# Locating a crystal with a specified density of states near the Fermi level among sheets that contain antimony

Of 13 sheets that contain antimony, the aim was to identify one with a density of states near the Fermi level of 0.251 states/eV per atom, to within 0.020 states/eV per atom. The density of states near the Fermi level was obtained with PBEsol in GPAW, candidate by candidate. For each candidate, the mean nearest-neighbour distance from earlier calculations is collected in the table below.

```
candidate    mean nearest-neighbour distance (Å)
GaSbSe3                                     2.67
TaNbSb2Te8                                  2.86
SbTe2                                       2.97
GaSbTe2Se                                   2.79
InSbSe3                                     2.75
FeBiSbTe4                                   2.89
InGeSbTe4                                   2.91
SbI2                                        3.27
GaSbTe2S                                    2.75
AlGa2Sb3Te9                                 2.84
GaGeSbTe4                                   2.86
Mn2SbPSe6                                   2.41
SrSbSe2Br                                   2.86
```

Previous results for sheets that contain antimony indicated that the mean nearest-neighbour distance and the density of states near the Fermi level mostly rose together, with a larger mean nearest-neighbour distance usually meaning a higher density of states near the Fermi level. This informed the selection.

First, SrSbSe2Br was calculated, with a result of 0.360 states/eV per atom. This was too high, so a crystal with a smaller mean nearest-neighbour distance was tried next: InSbSe3, with a mean nearest-neighbour distance of 2.75 Å. It gave 0.250 states/eV per atom. This crystal therefore matched the target of 0.251 states/eV per atom, and the search was complete after two runs.